# Target volume per atom for TiSi (Pnma): a scan over pressure

This search looks for the pressure that brings the volume per atom of TiSi (Pnma) to 14.12 Å³. A deviation of up to 0.05 Å³ is accepted. All runs use r2SCAN in the unnamed code. Only the settings -2, -1, 0, 0.3, 0.7, 1.5, 3, 5, 7.5 and 10 GPa were available for the runs.

At -1 GPa, the calculation yields 14.85 Å³. The value obtained so far is too high. Since pressure lowers the volume per atom, the search moves to 0 GPa. This run gives 14.75 Å³. By a linear estimate, the target lies at roughly 6.30 GPa. The run is made at 7.5 GPa, the nearest available setting. It returns 14.11 Å³. The result falls within the tolerance. In total, the search took three runs.